**Selecting one of the point defects in crystals that contain molybdenum by its change in volume per atom**

The question is which of 9 point defects in crystals that contain molybdenum has a change in volume per atom of -0.95 %, within 0.10 %. The change in volume per atom was calculated for one candidate at a time, with PET-OMAD-S+D3(BJ) in UPET.

Listed here is the distance to the site's neighbours of each candidate, as obtained in earlier calculations.

```
candidate    crystal structure                                                                defect  mean distance to neighbours (Å)
Mo2SeS3                   P3m1                                             P-doped, cell of 24 atoms                           2.4285
WMoS4                      R3m                                            In-doped, cell of 24 atoms                           2.5177
MoTeSe                   P-3m1                                            Bi-doped, cell of 24 atoms                           2.8070
Mo2TeSe3                  P3m1  Sb-doped, −1.5% biaxial strain in the (0001) plane, cell of 54 atoms                           2.7207
WMoSeS3                     Pm                                             P-doped, cell of 24 atoms                           2.4264
MoS2                  P6_3/mmc                      12.5% Nb, +1% biaxial strain in the (0001) plane                           2.4244
W3MoS8                    Imm2                                             V-doped, cell of 24 atoms                           2.3256
W2Mo2Te5Se3                 Cm                                                                10% Sb                           2.7445
WMoSe4                   P-6m2                                             S-doped, cell of 24 atoms                           2.3946
```

Among point defects in crystals that contain molybdenum, a larger distance to the site's neighbours has generally gone together with a larger change in volume per atom in earlier results. The selection here is guided accordingly.

1. For the first candidate, In-doped WMoS4, the change in volume per atom comes out as 2.85 %.
2. That is too high, so the next candidate should have a smaller distance to the site's neighbours: S-doped WMoSe4, at 2.3946 Å. It gave -0.70 %.
3. Since the result is above the target, I chose a crystal with a smaller distance to the site's neighbours, namely V-doped W3MoS8 (2.3256 Å), which gave -0.90 %.

That matches the target of -0.95 %, so this crystal is the one looked for.